The task in this entry is to find, among 12 crystals that contain oxygen, one whose band gap is 3.5 eV within 0.1 eV. Each candidate is calculated separately with PBE in SIESTA.

From earlier calculations, the candidates have the formation energies shown here.

| candidate | formation energy (eV/atom) |
|---|---|
| Y2TaNbO8 (C2) | −3.29 |
| YAlO3 (cubic perovskite) | −3.26 |
| ZnCuW2O8 (P2) | −1.77 |
| CsTi2InO6 (P4/mmm) | −2.36 |
| MgCd2O3 (Cmc2_1) | −1.69 |
| NaLiNi4O6 (P-3m1) | −1.07 |
| Na2HfWO6 (R-3) | −2.59 |
| BiFeO3 (P4mm) | −1.23 |
| Sr2ZrO4 (Pbam) | −3.24 |
| FeCo2O4 (spinel) | −1.13 |
| MgVSO2 (P4/mmm) | −1.81 |
| Ba2TaMnO6 (P4/mmm) | −2.83 |

The choice is guided by a trend seen earlier for crystals that contain oxygen. Where the formation energy is higher, the band gap is mostly smaller.

1. Beginning with NaLiNi4O6, I get 0.0 eV.
2. That is too low, so I turn to a crystal with a lower formation energy: Sr2ZrO4, whose formation energy is −3.24 eV/atom. It gives 3.5 eV.

So this is the crystal the search was meant to find.